Which of 10 crystals that contain phosphorus has a minimum direct gap of 2.53 eV, within 0.05 eV, was determined by calculating the minimum direct gap of the candidates one by one with r2SCAN in the unnamed code. For each candidate, the mean atomic mass is already known and is given in the table below.

```
candidate      structure  mean atomic mass (u)
Ga3Sb2P             Imm2                 80.61
Li3P            P6_3/mmc                 12.95
Ga5As2P3             R3m                 59.14
AlGa2As2P           P3m1                 57.87
GaIn4As2P3         I-4m2                 77.18
In5AsP4             Imm2                 77.29
HfRhP       half-Heusler                104.12
Y3ZnTlP4           P-43m                 73.37
SrCd2AsP            P4mm                 83.67
Ga3CuP2Se2         P-4m2                 61.58
```

Earlier results for crystals that contain phosphorus show that those with a higher mean atomic mass mostly have a smaller minimum direct gap. This trend was used to guide the choice of candidates. Initially, GaIn4As2P3 was calculated, and its minimum direct gap was found to be 0.69 eV. As the value was too low, Li3P was taken next because of its lower mean atomic mass of 12.95 u. A value of 2.56 eV was obtained. Agreement within the tolerance was thereby obtained, and the search among the crystals was ended after two runs.